**Searching crystals of space group I4/mcm for a given electronic permittivity**

This page records a search among 8 crystals of space group I4/mcm for an electronic permittivity of 6.3 (tolerance 0.1). Each candidate was calculated individually with PBEsol as implemented in VASP 6.6.1. The minimum direct gap of each candidate is known from earlier calculations and is listed in the table below.

\begin{tabular}{lr}
\hline
candidate & minimum direct gap (eV) \\
\hline
CsInS2 & 2.1 \\
KInSe2 & 1.7 \\
SrTiO3 & 1.9 \\
SrHfO3 & 4.1 \\
CsHF2 & 6.6 \\
CaTiO3 & 2.3 \\
BaZrO3 & 3.1 \\
SrZrO3 & 3.7 \\
\hline
\end{tabular}

For crystals of space group I4/mcm, earlier results indicate that the electronic permittivity is mostly lower where the minimum direct gap is larger. The choice of candidates follows this tendency. Starting with SrZrO3, the result is 4.7. To raise the result, a candidate with a smaller minimum direct gap is needed. SrTiO3, at 1.9 eV, gives 6.4. This is the crystal that was looked for, and the search concludes after two runs.